## The effective electron mass across crystals of four elements: a search for one value

Our goal is an effective electron mass of 0.82 mₑ, within 0.03 mₑ, among 10 crystals of four elements. We compute the effective electron mass of one candidate after another with PBE in VASP 6.6.1. Previous calculations supply the band gap for all candidates, which the table shows.

```
candidate,band gap (eV)
ZnGaInTe4 (I-4),0.88
SrSc2HfO6 (R32),2.86
CsRbSn2I6 (P4/mmm),0.49
SrZrAl2O6 (P-3m1),2.31
NbInGe2O6 (Amm2),2.36
CaSc2SnO6 (R3),3.43
KTaBi2O6 (P4mm),1.70
CaCdSn2O6 (R3),1.76
CsAu3AsCl (P3m1),0.63
YTl2AuCl6 (Fm-3m),2.06
```

Earlier results for crystals of four elements show that those with a larger band gap mostly have a larger effective electron mass. We use this to guide the choice. We begin the search with KTaBi2O6 and obtain 0.43 mₑ. We need a higher value, so we choose NbInGe2O6, with a larger band gap of 2.36 eV. Its result is 0.83 mₑ. With this crystal the search is complete after two runs, since it is the one we are looking for.